To locate the thickness of a film with (001) faces at which W2MoSi6 (C2/m) attains a work function of 3.899 eV within 0.002 eV, we performed WC calculations in SIESTA 5.4.2 at several settings. The geometries entering the calculations had been obtained earlier by relaxation with PBE. Runs are available at 4.5, 8.9, 13.4 and 17.9 Å and at no other setting.

The search opens with a run at 8.9 Å, which gives 3.937 eV.

The first value is above the target, and to learn which direction to take, we perform a second run at 17.9 Å, where the result is 3.893 eV.

With the target between the outcomes at 8.9 Å and 17.9 Å, the search moves to 13.4 Å, a setting between the two, where the result is 3.898 eV.

That is close enough to the target, so the search stops at this point, having taken three runs.